### Adjusting pressure to reach a set volume per atom for HgPI2N (Amm2)

The aim is to find the pressure at which the volume per atom of HgPI2N (Amm2) comes to 27.73 Å³, within 0.30 Å³, using optB88-vdW calculations in CP2K. The accessible settings are limited to 0, 1, 2, 3 and 4 GPa, and no intermediate values can be run.

At 0 GPa, the first run gives 33.08 Å³.

Because pressure lowers the volume per atom, a value that is too high indicates which side to search next. The choice is 2 GPa, giving 28.85 Å³.

This moved toward the target without reaching it, so 3 GPa is tried next and gives 27.67 Å³.

The search is complete, since this value is within the tolerance.

An interpolation between the runs places exactly 27.73 Å³ at about 2.95 GPa.